## Adjusting the biaxial strain in the (001) plane to reach a target volume per atom in CsCl (CsCl type)

For CsCl (CsCl type), a volume per atom of 37.34 Å³ is wanted, with a tolerance of 0.05 Å³. The biaxial strain in the (001) plane is changed from run to run, and the volume per atom is calculated each time with PBE in Quantum ESPRESSO 7.5. The choice of settings is limited, since a run can be set up only at 0, +0.5, +1 and +1.5 %.

At +1 %, the first run gives 37.66 Å³. So far the result is too high. It is known that stretching a crystal usually gives it more volume. Accordingly, 0 % is tried next, and 37.03 Å³ is obtained. A linear estimate from the last two runs puts the target at about +0.49 %. Since the nearest setting that can be used is +0.5 %, the next run is made there. It gives 37.34 Å³. This is within the tolerance, so the search is complete.